Goal of this workflow: a volume per atom of 24.813 Å³ (within 0.004 Å³) for Mg4TeS3 (Pm), reached by adjusting the strain along [010] under uniaxial stress. Each run is a PBEsol calculation in the unnamed code. Only the following settings are available for runs: 0, +0.75, +1.5 and +2.25 %.

To begin, we calculate at +0.75 %. The result is 24.849 Å³.

Running 0 % next gives 24.812 Å³. This setting was chosen because the value was too high and stretching a crystal usually gives it more volume. The result falls within the tolerance, which completes the search.